Which of 10 crystals that contain scandium comes to a band gap of 0.80 eV, within 0.10 eV, is found by calculating the candidates one after another with PBE in PySCF. The crystal structures used here had been relaxed beforehand with a different method, PBEsol. The mean atomic mass of every candidate is already known and is listed in the table below.

```
candidate              mean atomic mass (u)
ScAlInN3 (P3m1)                          38
YScO3 (P3m1)                             36
Sc2O3 (P6/mmm)                           28
Sc2ZnSi (P4/mmm)                         46
ScTaO4 (Cmmm)                            48
YScAlN3 (P3m1)                           34
ScNiSb (half-Heusler)                    75
ScMn2Sb2 (P-3m1)                         80
ScInAg2O4 (P-3m1)                        55
Sc2O3 (P-3m1)                            28
```

For crystals that contain scandium, earlier results suggest a useful rule: where the mean atomic mass is higher, the band gap is mostly smaller. This helps decide which candidate to try.

Starting with ScTaO4, we find a band gap of 2.59 eV.

The last result lies above the target, which calls for a higher mean atomic mass. The candidate ScNiSb, at 75 u, yields 0.30 eV.

The last result lies below the target, which calls for a lower mean atomic mass. The candidate ScInAg2O4, at 55 u, yields 0.81 eV.

This is close enough to the target of 0.80 eV, so this crystal is the one the search was looking for, found after three runs.